The task is to find, among 12 crystals of space group P-3m1, a crystal with a maximum zone-centre phonon frequency without LO shift of 323.5 cm⁻¹, give or take 20.0 cm⁻¹. Calculations with PET-OMat-S, carried out in UPET, are made for one candidate after another.

The table below lists, for each candidate, the mean nearest-neighbour distance obtained in earlier calculations.

| candidate | mean nearest-neighbour distance (Å) |
|---|---|
| MnCuTe2 | 2.803 |
| Bi2SbS3 | 2.933 |
| Ta5AlC6 | 2.220 |
| MnZnS2 | 2.577 |
| NaLi2LaBi2 | 3.002 |
| Al6Cu2Pt | 2.515 |
| YMn2Sb2 | 2.786 |
| TlIr2Pb2 | 2.892 |
| Al6Co3AgPt2 | 2.572 |
| NbCrSi4N6 | 1.974 |
| Ti4BS2N | 2.265 |
| Hf2TaC3 | 2.279 |

For crystals of space group P-3m1, earlier results suggest that the mean nearest-neighbour distance and the maximum zone-centre phonon frequency without LO shift tend to move in opposite directions: a larger mean nearest-neighbour distance mostly comes with a lower maximum zone-centre phonon frequency without LO shift. This guides the choice of candidates.

We start with NbCrSi4N6, for which the calculation gives 714.5 cm⁻¹.

Because the last value is too high, the next candidate should have a larger mean nearest-neighbour distance. Al6Co3AgPt2, at 2.572 Å, is chosen and yields 311.3 cm⁻¹.

With that, the search is over, since this crystal matches the target within the tolerance after two runs.